The biaxial strain in the (010) plane at which AlGa5N6 (Cm) attains a mean nearest-neighbour distance of 1.9404 Å, within 0.0009 Å, is sought through calculations with PBEsol in VASP 6.6.1. Values exist only at 0, +0.8, +1.6 and +2.4 %, with no intermediate settings.

Run one, at +0.8 %, gives 1.9343 Å. The value so far is too low. Since stretching a crystal usually moves its atoms apart, the next run uses +1.6 %, which gives 1.9401 Å. This is within the tolerance of the target, and the search ends.